The task was to find the share of Si replaced by Bi that brought the lattice parameter b of Ti3PdSi4 (Pm) to 3.6590 Å, within 0.0020 Å. Each run was a MACE-MPA-0 calculation done in MACE 0.3.16. We could only run calculations at 0, 6.25, 12.5 and 25 %, so we limited the search to these settings.

Our first run was at 25 %. It gave 3.6342 Å. We had started at one end of the range, and the result there was already too low. Because no setting lay further out on that side, the search could only continue in the other direction. The next run used 6.25 % and returned 3.6584 Å. Since this was close enough to the target of 3.6590 Å, no further runs were needed.